Tuning the film height of FeSe (single layer) by biaxial strain in its plane

At which biaxial strain in its plane does the film height of FeSe (single layer) come to 2.757 Å, within 0.007 Å? We answer this with calculations using PET-OMAD-S in UPET. Calculations were possible only at -2, -1, 0, +1 and +2 %.

At 0 %, the first calculation gives 2.778 Å. The value is above the target. With only one run we cannot tell which direction helps, so we try -1 % as well, which gives 2.813 Å. From the last two runs, a linear estimate gives about +0.6 %. We take the nearest available setting, +1 %, and obtain 2.741 Å. Neither 0 % nor +1 % brings the result within the tolerance, although the target of 2.757 Å lies between the two, and no setting sits between them. The best we can do is +1 %, which gives 2.741 Å. Drawing a straight line between the two results, the target would be reached at about +0.6 %.

All of the runs described above are gathered in the table that follows, in the order they were made.

| strain (%) | height (Å) |
|---|---|
| 0 | 2.778 |
| -1 | 2.813 |
| 1 | 2.741 |